Screening crystals with the fcc structure by elastic constant C12

The task is to find which of 12 crystals with the fcc structure has an elastic constant C12 of 42.71 GPa, to within 8.00 GPa. We work through the candidates one by one. The calculations use PET-OMat-S in UPET.

For each candidate, the mean nearest-neighbour distance is already known from earlier calculations. The table shows these values.

| candidate | mean nearest-neighbour distance (Å) |
|---|---|
| Ir | 2.74 |
| Re | 2.77 |
| Al | 2.85 |
| Sr | 4.27 |
| Pd | 2.79 |
| Sc | 3.27 |
| Si | 2.75 |
| Au | 2.94 |
| Ac | 4.01 |
| Ag | 2.93 |
| Mn | 2.51 |
| K | 4.70 |

I used a trend from earlier results for crystals with the fcc structure. In these, a larger mean nearest-neighbour distance mostly comes with a lower elastic constant C12. We start with Ir. The result is 222.46 GPa. The result is above the target. The next candidate should have a larger mean nearest-neighbour distance. We choose Sr, at 4.27 Å. It gives 10.18 GPa. Fitting a straight line to the last two results, we expect the target at a mean nearest-neighbour distance of about 4.04 Å. The best match left is Ac, with 4.01 Å. This gives 20.47 GPa. A linear estimate from the last two results gives a mean nearest-neighbour distance of about 3.45 Å. Sc is the closest of the remaining candidates, with 3.27 Å. It gives 41.99 GPa. That matches the target of 42.71 GPa within the tolerance. The search ends with this crystal.